**Exercise: the pressure that gives HfZn2SnO6 (R3) a chosen band gap**

Exercise: at which pressure does the band gap of HfZn2SnO6 (R3) reach 5.08 eV, within 0.03 eV? Calculations with HSE06@PBE in GPAW answer this. All crystal structures had first been relaxed with PBEsol. We may compute the crystal at 0, 4, 8 and 16 GPa and at no other setting.

A first run at 0 GPa yields 4.54 eV.

Too low already at the end setting: this leaves only the settings on one side. Trying 4 GPa next gives 4.70 eV.

By a straight line through the last two runs, the target lies at about 13.5 GPa. Running 16 GPa, the closest available, yields 5.06 eV.

The result meets the target 5.08 eV within the tolerance, so no further run is needed.